For TiNiSi (half-Heusler), the pressure is to be found at which the density equals 5.335 g/cm³ to within 0.020 g/cm³. The question is answered by calculations with PET-OMat-S, using UPET. No settings other than 0, 5, 10 and 15 GPa were considered in the calculations.

At 0 GPa, the first run yields 5.156 g/cm³.

The next run used 5 GPa, which gave 5.333 g/cm³. This setting was chosen on the side indicated by physics, since pressure raises the density and the preceding value was too low.

The target 5.335 g/cm³ is thereby reached within the tolerance, and no further runs were made.